Matching a wanted longitudinal speed of sound within crystals that contain niobium

This section looks for a longitudinal speed of sound of 7.21 km/s, within 0.10 km/s, among 10 crystals that contain niobium. We compute the longitudinal speed of sound of each candidate separately, with PBE in VASP 6.6.1. The table below gives the mean nearest-neighbour distance of every candidate. These values come from earlier calculations.

```
candidate                  mean nearest-neighbour distance (Å)
NbAlO4 (Cmmm)                                            1.959
Ta2NbSi6 (C222)                                          2.583
CaNbAsO6 (P312)                                          1.947
NbC (rock salt)                                          2.253
Hf5NbC6 (C2/m)                                           2.294
Nb6BiSb (Pm-3)                                           2.720
NbB2 (P6/mmm)                                            2.018
NaNbO3 (cubic perovskite)                                2.151
TiNbRu2 (P4/mmm)                                         2.681
Nb2Mn (P-3m1)                                            2.677
```

The choice follows a trend seen in earlier results for crystals that contain niobium. Those with a larger mean nearest-neighbour distance mostly have a lower longitudinal speed of sound.

First comes Nb2Mn. Its result is 5.69 km/s. Too low. The next candidate should have a smaller mean nearest-neighbour distance. Hf5NbC6, at 2.294 Å, gives 6.54 km/s. The last two results define a straight line. It meets the target at a mean nearest-neighbour distance of about 1.992 Å. NbB2, at 2.018 Å, is nearest among those left. It yields 9.07 km/s. A straight line through the last two results puts the target at a mean nearest-neighbour distance of about 2.221 Å. Of the crystals left, NbC comes nearest, with 2.253 Å. It gives 8.59 km/s. The target was 7.21 km/s. By the data and the search rule, the wanted mean nearest-neighbour distance lies between 2.253 Å and 2.294 Å. None of the remaining candidates lies in this range. The closest was Hf5NbC6, at 6.54 km/s. So the search found no crystal.